Using PET-OMat-S in UPET 0.3.1, we look for the strain along [11-20] under uniaxial stress at which Ga2PN (P3m1) has a uniaxial stress of 2.20 GPa, give or take 0.20 GPa. The available settings are -1.5, -0.75, +0.75 and +1.5 %. Calculations at any other setting cannot be requested.

Our first setting is -0.75 %. The result is -1.12 GPa. The current value is too low. Since more stretching needs more tensile stress, the next setting has to lie on the side that corrects this, which is +0.75 %. It gives 1.11 GPa. Drawing a straight line through the last two results, we expect the target near +1.48 %. We run the closest available setting, +1.5 %, and get 2.16 GPa. Since this is close enough to 2.20 GPa, within the tolerance, no further runs are needed. The search took three runs in total.